Calculations with PBEsol in VASP 6.6.1 are used to find at which biaxial strain in the (001) plane the density of Zr3HfO8 (Amm2) comes to 7.40 g/cm³, within 0.02 g/cm³. Runs could be performed at -3, -2, -1 and 0 % and at no other settings.

At 0 %, the first run yields 7.29 g/cm³. Here the value was too low, and stretching a crystal usually lowers its density. The next setting chosen on that basis was -1 %, giving 7.40 g/cm³. That result is within the tolerance, and no further runs were needed.